We're looking among 11 crystals that contain niobium for one with a bulk modulus of 312.1 GPa, to within 9.0 GPa. We work through them one by one, using PBEsol in the unnamed code.

From earlier calculations we already know the volume per atom for every candidate. The table lists them.

```
candidate            volume per atom (Å³)
TaNb2 (cubic Laves)                18.099
Zr2NbCN2 (P3m1)                    11.587
NbV2C (Cmcm)                       11.591
NbVMn2O7 (Cm)                      12.957
Nb2CoSi2 (Immm)                    13.866
Nb2WCN2 (P3m1)                     10.566
ZrNbN2 (P4/nmm)                    11.150
Nb6CoRh (Pm-3)                     16.248
HfNbWC3 (P3m1)                     11.073
Rb4NbGaF12 (P-3m1)                 17.628
Nb2Mn2O7 (C2/m)                    13.813
```

So to pick the next candidate, we lean on what earlier results show for crystals that contain niobium: those with a larger volume per atom mostly have a lower bulk modulus.

The first candidate is NbV2C, which gives 261.7 GPa.

Since the result is below the target, we pick Nb2WCN2 with its smaller volume per atom of 10.566 Å³. That gives 353.5 GPa.

A straight line through the last two results puts the target at a volume per atom of about 11.028 Å³. The closest remaining candidate is HfNbWC3, at 11.073 Å³, and it gives 317.7 GPa.

So the search stops here: this crystal is the one, found after three runs.